# Finding the biaxial strain in the (001) plane that gives GaAgHg2Te4 (I-42m) a target density

The goal is the biaxial strain in the (001) plane that brings the density of GaAgHg2Te4 (I-42m) to 6.91 g/cm³, within 0.01 g/cm³. We calculate with r2SCAN in VASP. The data set contains runs at -2.25, -1.5, -0.75 and 0 % only.

The search begins at 0 %, which gives 6.84 g/cm³. So far the result is too low. Because stretching a crystal usually lowers its density, the next run uses −1.5 % and obtains 6.91 g/cm³. The result is close enough to the target, and no further run is needed.